The question is which of 12 crystals that contain gallium has a formation energy of 0.50 eV/atom, to within 0.10 eV/atom. The formation energy is calculated for one candidate at a time with PBEsol in the unnamed plane-wave code. For guidance, the known mean atomic mass of each candidate:

| candidate | structure | mean atomic mass (u) |
|---|---|---|
| Sc3GaN4 | Fmmm | 32.58 |
| GaAlN2 | C2/m | 31.18 |
| CaGaO | P4/nmm | 41.93 |
| GaCuO2 | P3m1 | 41.32 |
| Ga4In8Sb10PN | P3m1 | 102.50 |
| Cs2LiGaF6 | P-3m1 | 45.65 |
| GaIn5SbN5 | P3m1 | 69.63 |
| ScGaO3 | R3 | 32.54 |
| Ga2In2Sb3As | Cm | 101.16 |
| TaGaCd2Bi4 | Pmm2 | 163.93 |
| Al2GaIn | Pm | 59.63 |
| Cs2LiGaH5F | Cm | 36.65 |

As a guide: in earlier results for crystals that contain gallium, a higher mean atomic mass usually came with a higher formation energy.

Starting with GaIn5SbN5: 0.01 eV/atom. That is too low, so a crystal with a higher mean atomic mass is next: Ga2In2Sb3As, whose mean atomic mass is 101.16 u. It gives -0.12 eV/atom. The result for Ga2In2Sb3As moved away from the target, against the rule of thumb, so mean atomic mass is not all that counts. The search goes on. Since that is too low, Ga4In8Sb10PN is run next for its higher mean atomic mass (102.50 u). It gives 0.01 eV/atom. As the result is below the target, the next candidate should have a higher mean atomic mass. TaGaCd2Bi4, at 163.93 u, comes out at 0.47 eV/atom. This crystal is the one sought, and the search ends.